Picking a candidate from films that contain silicon with a given work function

Out of 13 films that contain silicon, the goal is one with a work function of 4.242 eV, within 0.050 eV. Candidates are calculated one after another with PBE in the unnamed plane-wave code.

Previous calculations have already provided the mean nearest-neighbour distance of all candidates, as shown here:

| candidate | crystal structure | film | mean nearest-neighbour distance (Å) |
|---|---|---|---|
| W2MoSi6(001) | C2/m | 17.9 Å | 2.5718 |
| GdScSi2(010) | Amm2 | 12.5 Å | 2.6505 |
| NiPdSi2(010) | P2_1/m | 5.1 Å | 2.2891 |
| Ni3PdSi4(010) | P2_1/m | 3.4 Å | 2.2167 |
| Pt2Si(101) | I4/mmm | 9.9 Å | 2.4190 |
| TiSi(010) | Cmmm | 10.5 Å | 2.6421 |
| TiTaSi4(110) | C2/m | 10.3 Å | 2.4866 |
| CoSi2(111) | fluorite | 9.3 Å | 2.3059 |
| LiSiGe(11-20) | R3m | 9.7 Å | 2.5073 |
| Mn2SiGe(001) | P2_1 | 13.8 Å | 2.3428 |
| WSiGe(010) | Pmmn | 4.0 Å | 2.5844 |
| MnAlNiSi(110) | F-43m | 8.0 Å | 2.4077 |
| Si3Ge4SnPbC(010) | Cm | 5.8 Å | 2.2965 |

A rule of thumb from earlier work on films that contain silicon: where the mean nearest-neighbour distance is larger, the work function is mostly smaller. This guides the choice here.

Starting with W2MoSi6(001), the result is 4.020 eV. The result is below the target, so I moved to a crystal with a smaller mean nearest-neighbour distance, namely LiSiGe(11-20) (2.5073 Å). That gives 4.262 eV. So this crystal is the one, found after two runs.